MgSiN2 (P3m1): band gap controlled by share of Si replaced by Sn

For MgSiN2 (P3m1), the share of Si replaced by Sn is sought at which the band gap equals 2.9 eV within 0.1 eV. All runs use HSE06+D3(BJ)-ATM in the unnamed code. The geometries used here come from an earlier relaxation with PBEsol. The data cover the settings 0, 25, 50, 75 and 100 % and no others.

The first run, at 75 %, gives 1.0 eV.

Too low, and with only one point the trend is unknown. A run at 25 % gives 2.1 eV.

Moving further in the same direction, to 0 %, gives 2.9 eV.

That result meets the target of 2.9 eV within the tolerance, so no further runs are needed.